The question here is which of 10 crystals that contain antimony has an effective electron mass of 0.659 mₑ, within 0.020 mₑ. The effective electron mass is calculated one candidate at a time with vdW-DF-C09 in SIESTA. The table below gives the band gap of the candidates, as obtained in earlier calculations.

| candidate | structure | band gap (eV) |
|---|---|---|
| K4AgAuSbAs | Cm | 1.145 |
| ScGe2SbTe5 | P3m1 | 0.351 |
| Ga6SbAsP4 | C222 | 0.712 |
| Li2SbPO6 | R-3 | 1.950 |
| InSb3S6 | R3m | 0.310 |
| ScGe2SbS5 | P3m1 | 0.631 |
| Li2VSbO6 | R-3 | 1.567 |
| ScGe2SbSe5 | P3m1 | 0.582 |
| Na2NbSbO6 | R-3 | 2.135 |
| GaSb3Te2S4 | Cm | 0.346 |

Earlier results for crystals that contain antimony show that those with a larger band gap mostly have a larger effective electron mass. This guides the choice of the next candidate.

The first candidate is K4AgAuSbAs, and its effective electron mass comes out as 0.334 mₑ. Since the value is too low, the next candidate is Li2SbPO6, with a larger band gap of 1.950 eV. Its result is 0.646 mₑ. The search is complete after two runs, with this crystal as the result.